Which of 11 crystals that contain indium has a formation energy of -0.43 eV/atom, within 0.06 eV/atom? We calculate the formation energy one candidate at a time with PBEsol in VASP. We start from the volume per atom of each candidate, which earlier calculations provide. These values appear in the table below.

| candidate | volume per atom (Å³) |
|---|---|
| InBiO3 (R32) | 14.6 |
| AlIn3B2Sb3P3 (P31m) | 23.2 |
| In2NiPdSn4 (P-3m1) | 22.6 |
| ScInO3 (R32) | 12.2 |
| In2AgSn2 (Fmm2) | 24.0 |
| LiInO2 (P4/mmm) | 10.2 |
| Ga2In3Sb4As (R3m) | 31.0 |
| CaInTlN2 (Cm) | 16.1 |
| Zr12AlInCo2Sb2 (P-6) | 20.4 |
| InAuPdSn (P3m1) | 20.8 |
| In2FeO4 (spinel) | 12.8 |

We choose candidates using a trend from earlier results for crystals that contain indium: where the volume per atom is larger, the formation energy is mostly higher.

1. For ScInO3, the first candidate, we get -2.62 eV/atom.
2. This is too low, so we move to a crystal with a larger volume per atom: Ga2In3Sb4As, with 31.0 Å³. It gives -0.10 eV/atom.
3. Since the value is too high, we try AlIn3B2Sb3P3, which has a smaller volume per atom (23.2 Å³). It gives 0.03 eV/atom.
4. AlIn3B2Sb3P3 moves the result away from the target, which shows the limits of the volume per atom as a guide. Since the value is too high, we try Zr12AlInCo2Sb2, which has a smaller volume per atom (20.4 Å³). It gives -0.47 eV/atom.

This is the crystal we look for, and no further candidates are needed.